Calculations with r2SCAN in VASP seek the strain along [110] under uniaxial stress at which the transverse strain of ZrSnO3 (P4mm) equals −0.33 %, within 0.03 %. Calculations are available only at -1, -0.5, +0.5 and +1 %.

The first run is made at −1 %. The result is 0.33 %. The result so far was too high. Since a crystal that is stretched in one direction usually shrinks across it, the next run used −0.5 %. It gave 0.15 %. A linear estimate from the last two runs puts the target near +0.83 %. The closest setting is +1 %, which gives −0.34 %. This is within the tolerance, and the search ended.